# Searching over biaxial strain in the (001) plane for a target density in Ni3Cu5 (Cm)

The aim here is to find the biaxial strain in the (001) plane that gives Ni3Cu5 (Cm) a density of 8.76 g/cm³, within 0.01 g/cm³. I ran the calculations with MACE-MPA-0 in MACE 0.3.16. The settings are limited to 0, +0.75, +1.5 and +2.25 %, so any run has to use one of them.

The search began at 0 %, with a result of 8.87 g/cm³.

The value so far is too high. Since stretching a crystal usually lowers its density, I moved to +1.5 %, which gave 8.76 g/cm³.

Since this lies within the tolerance, no further runs were needed. The search took two runs in total.